# Finding the right Young's modulus among crystals that contain tin

We have 12 crystals that contain tin to choose from. We want one with a Young's modulus of 136.12 GPa, give or take 6.00 GPa. Each candidate is calculated in turn with MACE-MPA-0 in MACE 0.3.16. The table below lists the mean nearest-neighbour distance for every candidate, taken from earlier calculations.

```
candidate       structure  mean nearest-neighbour distance (Å)
Si3Sn3N8               Cc                                1.816
Si5Sn2Pb               Cm                                2.495
MgSnN2               P3m1                                2.065
AlCu3Ag3Sn             Pm                                2.674
NaSn3          Cu3Au type                                3.350
In4Au4Sn3Sb            Pm                                2.903
YMn6Si2Ge2Sn2      P6/mmm                                2.596
CuAuSnBi             P2/m                                2.753
Ba3Ti2SnO9             Cm                                2.149
Na2MnSnTe4             Cm                                2.962
Ti3SnC              Pm-3m                                2.283
Sc3SnB              Pm-3m                                2.511
```

To choose, we use what earlier results show for crystals that contain tin. Those with a larger mean nearest-neighbour distance mostly have a lower Young's modulus.

First candidate: CuAuSnBi. Its Young's modulus is 51.85 GPa. We are below the target. So we look for a smaller mean nearest-neighbour distance. MgSnN2, at 2.065 Å, gives 138.90 GPa. That is close enough to 136.12 GPa. This crystal is the one we wanted.